The task is to identify which of 11 crystals that contain magnesium has a maximum zone-centre phonon frequency without LO shift of 632.1 cm⁻¹ within 20.0 cm⁻¹. Candidates are calculated one after another with PBEsol, using VASP. The candidates are listed below together with their bulk modulus, taken from earlier calculations.

\begin{tabular}{lrr}
\hline
candidate & structure & bulk modulus (GPa) \\
\hline
SrMgSi & P4/nmm & 45.2 \\
MgHgSe2 & P-4m2 & 49.0 \\
MgHg3Se4 & Pm & 49.8 \\
Mg2AlAgSe4 & I-42m & 53.9 \\
MgCd2Te2S & I-4m2 & 45.0 \\
MgNbPt2 & P4/mmm & 178.4 \\
Mg3Zn2CdSe3S3 & P31m & 59.0 \\
Mg4TiN4 & P-43m & 134.1 \\
Mg2ZnCdO4 & P3m1 & 119.6 \\
Mg2SnO4 & spinel & 151.9 \\
Mg2SiGeN4 & Pc & 168.1 \\
\hline
\end{tabular}

Earlier results for crystals that contain magnesium show that those with a higher bulk modulus mostly have a higher maximum zone-centre phonon frequency without LO shift. This was used to guide the choice of candidates.

The first candidate is Mg2AlAgSe4, for which a maximum zone-centre phonon frequency without LO shift of 350.3 cm⁻¹ is obtained.

Since the value is too low, the search moves to a higher bulk modulus. For Mg2ZnCdO4, with 119.6 GPa, 620.1 cm⁻¹ is obtained.

This crystal is thus the one sought, and no further candidates were calculated. In total, two runs were made.